For LaAlO3 (R-3c), the minimum direct gap should be 5.819 eV, within 0.008 eV. Which pressure gives this? HSE06@PBE calculations in GPAW are used to find out. Relaxation of the structures was done earlier, with PBEsol. The choice of setting is limited to 0, 2, 4 and 8 GPa.

First run: 4 GPa. Result: 5.903 eV. This is too high. One run does not show which way to go. So a second run is made at 2 GPa. It gives 5.942 eV. From the last two runs, a straight line puts the target at about 8.3 GPa. The nearest setting is 8 GPa. There we get 5.824 eV. This is within the tolerance of the target value. We stop here after three runs.